Using PySCF 2.15.1 with B3LYP, we screen 14 crystals of three elements one by one for a band gap of 2.19 eV within 0.20 eV. Structures were relaxed beforehand with PBE.

The table gives the known mean atomic mass of every candidate.

| candidate | mean atomic mass (u) |
|---|---|
| B4As3N (Pmm2) | 35.25 |
| Pb3SeS2 (P-3m1) | 127.45 |
| SiGeO4 (F-43m) | 27.45 |
| Hg2SeS (P6_3mc) | 128.05 |
| PbTiO3 (cubic perovskite) | 60.61 |
| Al3SbAs2 (Imm2) | 58.76 |
| CuAg3Cl4 (P-43m) | 66.12 |
| ScAl3N4 (P-43m) | 22.74 |
| SiSnC2 (P-4m2) | 42.70 |
| Ca3GeO (Pm-3m) | 41.77 |
| Hg3SeS2 (P3m1) | 124.14 |
| In2CdSe4 (I-42m) | 93.99 |
| K2PtBr4 (P4/mmm) | 84.70 |
| Al4AsP3 (Amm2) | 34.47 |

Guided by earlier results, in which crystals of three elements with a higher mean atomic mass mostly show a smaller band gap, the search proceeds accordingly.

For SiGeO4, the first candidate, the band gap is 6.37 eV. Too high. A higher mean atomic mass is needed, so Hg2SeS (mean atomic mass 128.05 u) is calculated, giving 0.00 eV. From a straight line through the last two points, the target lies at a mean atomic mass near 93.46 u. We calculate In2CdSe4 (93.99 u) and obtain 1.82 eV. Linear estimation suggests a mean atomic mass of about 87.07 u. Among those left, K2PtBr4 (84.70 u) is closest, with a result of 3.14 eV. The search ends without a match. The results so far and the guiding rule place the wanted mean atomic mass between 84.70 u and 93.99 u, but no untried candidate falls in this interval. The closest result is that of In2CdSe4, at 1.82 eV.